At which biaxial strain in the (100) plane does the mean nearest-neighbour distance of ScGaN2 (P4/mmm) come to 2.209 Å, within 0.001 Å? We answer this with PBE runs in VASP 6.6.1. The only settings we can calculate are -0.5, 0, +0.5 and +1 %.

We begin with +1 %, which yields 2.213 Å.

The current value is too high. Because stretching a crystal usually moves its atoms apart, the search continues with +0.5 % and gets 2.209 Å.

The value is close enough to 2.209 Å, so the search closes after two runs.